For TiO2 (I4_1/amd), runs with LDA+U in VASP search for the share of Ti replaced by Zr that brings the band gap to 3.865 eV, within 0.080 eV. At settings other than 0, 25, 50, 75 and 100 %, no runs can be done.

A first calculation at 25 % returns 2.508 eV. With the value below target and no direction yet known, a run at 0 % follows and yields 2.362 eV. Wrong direction. Turning to the other side, a run at 75 % gives 3.153 eV. Still short of the target, so the search continues to 100 %: 3.885 eV. The target of 3.865 eV is met within the tolerance, and the search is complete after four runs.